### A target band gap among crystals of three elements

Among 12 crystals of three elements, the task is to find a crystal whose band gap is 0.5 eV to within 0.1 eV. The band gap is calculated with RPBE, in GPAW, candidate by candidate. Structures come from an earlier relaxation with LDA. The table gives the known mean atomic mass for every candidate.

| candidate | structure | mean atomic mass (u) |
|---|---|---|
| K2PtS2 | Immm | 67.5 |
| Si2CO6 | C2 | 18.2 |
| Co3NiSi8 | Cmmm | 38.3 |
| MnGeO4 | Cmmm | 31.9 |
| ScIn3O6 | R3 | 48.5 |
| GaAuTe2 | P3m1 | 130.5 |
| Zn2AsBr | P3m1 | 71.4 |
| MgSn2O4 | Imma | 46.5 |
| TaNbN2 | Imm2 | 75.5 |
| GeSb2Te4 | I-4m2 | 118.1 |
| MgZn2O3 | Imm2 | 33.8 |
| InAuSb2 | R3m | 138.8 |

In crystals of three elements, as earlier results show, a smaller band gap mostly accompanies a higher mean atomic mass. The search uses this as a guide.

A first calculation, for Si2CO6, gives 6.7 eV.

As the value is above the target, InAuSb2 is chosen next for its higher mean atomic mass of 138.8 u. It yields 0.0 eV.

By a linear estimate, the target corresponds to a mean atomic mass of about 129.8 u. Of the remaining candidates, GaAuTe2 is closest at 130.5 u. Its result is 0.0 eV.

The last result is too low, so a crystal with a lower mean atomic mass comes next: GeSb2Te4, at 118.1 u. It gives 0.0 eV.

The result falls short, so a lower mean atomic mass is tried: TaNbN2, at 75.5 u, gives 0.5 eV.

The search ends with this crystal, which meets the target after five runs.